Selecting among crystals that contain hafnium a crystal with a prescribed transverse speed of sound

Among 15 crystals that contain hafnium, one is sought whose transverse speed of sound equals 1.9 km/s within 0.1 km/s. The candidates are calculated one after the other with PET-OMat-S in UPET 0.3.1.

The table below lists the volume per atom of each candidate, as obtained in earlier calculations.

```json
[
  {"candidate": "HfTi2C3", "structure": "Immm", "volume per atom (Å³)": 11.039},
  {"candidate": "Hf3Ti4N7", "structure": "Immm", "volume per atom (Å³)": 10.609},
  {"candidate": "HfN", "structure": "rock salt", "volume per atom (Å³)": 11.650},
  {"candidate": "ZrHf2WO8", "structure": "P-4m2", "volume per atom (Å³)": 11.079},
  {"candidate": "Hf3Ti2NbN6", "structure": "Amm2", "volume per atom (Å³)": 10.935},
  {"candidate": "Hf3Ru3BiP2", "structure": "P-6", "volume per atom (Å³)": 16.878},
  {"candidate": "HfNb2VO8", "structure": "Pmmm", "volume per atom (Å³)": 12.130},
  {"candidate": "Zr3Hf2NbN6", "structure": "P3m1", "volume per atom (Å³)": 11.770},
  {"candidate": "ScHf2V", "structure": "Pmm2", "volume per atom (Å³)": 20.627},
  {"candidate": "Hf3Ti5N8", "structure": "P2/m", "volume per atom (Å³)": 10.459},
  {"candidate": "ZrHf2Ge2O10", "structure": "R3m", "volume per atom (Å³)": 10.383},
  {"candidate": "HfWCN", "structure": "P3m1", "volume per atom (Å³)": 11.300},
  {"candidate": "HfZn", "structure": "CsCl type", "volume per atom (Å³)": 17.985},
  {"candidate": "Hf2VMn4W", "structure": "R-3m", "volume per atom (Å³)": 14.085},
  {"candidate": "Zr3HfCu2", "structure": "P2/m", "volume per atom (Å³)": 19.243}
]
```

Among crystals that contain hafnium, the transverse speed of sound has in earlier results mostly fallen as the volume per atom rises, and the search is guided accordingly. The first candidate is ScHf2V, whose transverse speed of sound comes out as 1.5 km/s. Since the value is too low, a candidate with a smaller volume per atom is chosen, namely HfZn (17.985 Å³). The calculation gives 1.9 km/s. The result matches the target of 1.9 km/s within the tolerance, so this crystal is the one looked for, found after two runs.